The question is this. At which biaxial strain in the (0001) plane does the band gap of LuYSe2F2 (R-3m) reach 1.724 eV, within 0.020 eV? We answer it with calculations using PBEsol in VASP 6.6.1. These results rest on structures relaxed with PBE, which is another method than the one used here. Runs can only be made at -1.6, -0.8, 0, +0.8 and +1.6 %.

At -1.6 %, the starting point, the value comes out as 1.600 eV. The opening run, at one extreme of the settings, fell short of the target. Because of this, only settings on one side are left. We try -0.8 % next and obtain 1.690 eV. That step brought us closer but did not reach the target. We go on to 0 % and obtain 1.776 eV. The settings -0.8 % and 0 % are neighbours, and the target of 1.724 eV lies between their results. Neither result is within the tolerance, though. The closest is -0.8 %, with 1.690 eV. A straight line between the two results reaches the target at about -0.48 %.

The following table sums up the runs. They are listed in the same order as they were performed.

\begin{tabular}{lr}
\hline
strain (\%) & band gap (eV) \\
\hline
-1.6 & 1.600 \\
-0.8 & 1.690 \\
0 & 1.776 \\
\hline
\end{tabular}